Using CP2K 2026.2 with PBE, we determine the biaxial strain in the (001) plane at which the density of Al4Sb3P (Pmm2) comes to 3.712 g/cm³, allowing a tolerance of 0.006 g/cm³. Runs are limited to -1, 0, +1 and +2 %, and no intermediate settings are available.

We begin at 0 %, which gives 3.786 g/cm³. So far the value is too high. It is known that stretching a crystal usually lowers its density. The search therefore moves to +1 %, which gives 3.747 g/cm³. A straight line through the last two runs reaches the target at about +1.9 %. The nearest available setting is +2 %, which gives 3.709 g/cm³. This value, 3.709 g/cm³ at +2 %, meets the target of 3.712 g/cm³, so three runs were sufficient.